Tuning the band gap of Al5As2P3 (I-4m2) through the biaxial strain in the (110) plane

We searched for the biaxial strain in the (110) plane that gave Al5As2P3 (I-4m2) a band gap of 1.93 eV, within 0.01 eV. The calculations used HSEsol in VASP 6.6.1. A prior relaxation with r2SCAN supplied the crystal structures. Runs were possible only at -2.25, -1.5, -0.75 and 0 %.

The first run was at 0 %. It gave 2.05 eV.

The first run had used the setting at one end of the range. Its result was too high. Only settings on one side were left. The next was -1.5 %. It gave 1.93 eV. That fell within the tolerance. No further run was needed.